**Setting the volume per atom of Au9HgSn2 (C2) by varying the biaxial strain in the (001) plane**

For Au9HgSn2 (C2), we look for the biaxial strain in the (001) plane that brings the volume per atom to 19.23 Å³, within 0.02 Å³. The runs are done with r2SCAN in the unnamed plane-wave code. Runs can only be done at 0, +1, +2 and +3 %. Nothing in between is available.

We start at 0 % and obtain 18.81 Å³.

So far the result is too low. It is known that stretching a crystal usually gives it more volume. This points to +2 % as the next setting, and it gives 19.10 Å³.

A straight line through the last two runs reaches the target at about +2.9 %. The nearest available setting is +3 %, which gives 19.23 Å³.

The target of 19.23 Å³ is met within the tolerance, and the search finishes after three runs.